Calculations with PBE in GPAW 26.7.0 serve to find the biaxial strain in the (100) plane that brings the mean nearest-neighbour distance of HfTiSi2 (P2_1/m) to 2.552 Å, to within 0.001 Å. Calculations are available only at 0, +1, +2 and +3 %, so the answer must be chosen from these settings.

The first run, at 0 %, gives 2.541 Å. Because stretching a crystal usually moves its atoms apart, a value that is too low calls for a move to +2 %. That setting gives 2.563 Å. A straight line through the last two runs reaches the target near +1.0 %. The nearest available setting, +1 %, gives 2.552 Å. With this result inside the tolerance, the search stops.